We want the volume per atom of In3AsP2 (Pmm2) to come to 26.14 Å³, give or take 0.05 Å³, by changing the biaxial strain in the (001) plane. Each run is a calculation with r2SCAN in VASP 6.6.1. Only the following settings are available for runs: -2, -1, 0, +1 and +2 %.

At 0 %, the starting point, the result is 26.62 Å³. Our current result is too high. We know that stretching a crystal usually gives it more volume, and this tells us to move to -2 %. There the value is 26.12 Å³. The value falls within the tolerance, so no further runs are needed. In all, the search took two runs.